Finding a crystal with a chosen change in volume per atom among chlorine-doped crystals

The task is to find, among 8 chlorine-doped crystals, a crystal with a change in volume per atom of 4.089 % give or take 0.060 %. We work through the candidates one by one, using LDA in Quantum ESPRESSO.

Here are the values of distance to the site's neighbours for the candidates, known from earlier calculations.

```
candidate  crystal structure                      defect  mean distance to neighbours (Å)
TaNbC2                 P-6m2  Cl-doped, cell of 32 atoms                            2.505
VO2                 P4_2/mnm  Cl-doped, cell of 24 atoms                            2.300
NbCrAlC               P6_3mc  Cl-doped, cell of 32 atoms                            2.313
Mg2TiO4               P4_122  Cl-doped, cell of 28 atoms                            2.411
SbPO5                   C2/c  Cl-doped, cell of 28 atoms                            2.019
SrO                rock salt  Cl-doped, cell of 32 atoms                            2.736
TaNbCN                   R3m  Cl-doped, cell of 28 atoms                            2.527
Zn2CdSe3                P3m1  Cl-doped, cell of 24 atoms                            2.611
```

Earlier results for chlorine-doped crystals show that those with a larger distance to the site's neighbours mostly have a smaller change in volume per atom. We use this to guide the choice among the candidates. The first candidate is Cl-doped Zn2CdSe3, and its change in volume per atom comes out at 0.863 %. We are too low, which points to a crystal with a smaller distance to the site's neighbours. With 2.019 Å, Cl-doped SbPO5 fits, and it gives 6.349 %. A linear estimate from the last two results suggests a distance to the site's neighbours of roughly 2.263 Å. Cl-doped VO2, with 2.300 Å, is the nearest candidate left, and its result is 4.103 %. With that, this crystal meets the target of 4.089 %, and no further candidates need checking.